# Setting the lattice parameter c of Si6GeC5 (P3m1) by varying the pressure

Calculations with rev-vdW-DF2 in VASP are used to find the pressure at which the lattice parameter c of Si6GeC5 (P3m1) equals 18.10 Å within 0.01 Å. The available settings are 0, 1.5, 3 and 4.5 GPa. No other setting can be run.

At 4.5 GPa, the first calculation gives 17.84 Å. It is known that pressure usually shortens the lattice parameters. Because the current value is too low, the next run used 3 GPa and obtained 17.91 Å.

A straight line through the last two runs reaches the target at about -1.1 GPa. The nearest available setting, 0 GPa, gives 18.09 Å. This is within the tolerance. The search is complete after three runs.